## Control of the density of states near the Fermi level of IrRuSiGe (P4mm) by biaxial strain in the (001) plane

Using GPAW with PBE, we search for the biaxial strain in the (001) plane that brings the density of states near the Fermi level of IrRuSiGe (P4mm) to 0.50 states/eV per atom within 0.01 states/eV per atom. Calculations are available only at -1, -0.5, 0, +0.5 and +1 %.

The run at -1 % returns 0.44 states/eV per atom.

An end setting was tried first, and its result fell below the target. Settings on one side are left, so 0 % is run next, yielding 0.50 states/eV per atom. This is within tolerance of the target, and no further runs are needed.